**Density as a criterion for choosing among crystals of three elements**

This entry searches 11 crystals of three elements for a density of 4.779 g/cm³, allowing a deviation of 0.300 g/cm³. Each candidate is calculated separately with HSE06 in the unnamed code. Known in advance for all candidates is the mean atomic mass, as listed here:

```json
[
  {"candidate": "Zn4SeS3 (Pmm2)", "mean atomic mass (u)": 54.6},
  {"candidate": "MgZnS2 (P3m1)", "mean atomic mass (u)": 38.5},
  {"candidate": "Ti2VC3 (Immm)", "mean atomic mass (u)": 30.5},
  {"candidate": "TaNbN (P4/nmm)", "mean atomic mass (u)": 96.0},
  {"candidate": "AlCuPd2 (P4/mmm)", "mean atomic mass (u)": 75.8},
  {"candidate": "Ti2Pb2O5 (P4/mmm)", "mean atomic mass (u)": 65.6},
  {"candidate": "MgHgS2 (Cm)", "mean atomic mass (u)": 72.3},
  {"candidate": "MgVO2 (C2/m)", "mean atomic mass (u)": 26.8},
  {"candidate": "SrAg2Ge2 (I4/mmm)", "mean atomic mass (u)": 89.7},
  {"candidate": "Zr3Ta5N8 (Amm2)", "mean atomic mass (u)": 80.7},
  {"candidate": "InCuTe2 (I-42d)", "mean atomic mass (u)": 108.4}
]
```

Earlier results for crystals of three elements show that those with a higher mean atomic mass mostly have a higher density. This guides the choice of candidates.

The first candidate is TaNbN, for which the density comes out as 12.296 g/cm³. This is too high, so a crystal with a lower mean atomic mass is taken next: Ti2VC3, whose mean atomic mass is 30.5 u. It gives 5.330 g/cm³. The value lies above the target. The search therefore turns to MgVO2, whose mean atomic mass of 26.8 u is lower, and obtains 4.641 g/cm³. Its value lies within the tolerance, and this crystal is accordingly the one that was sought. The search required three runs.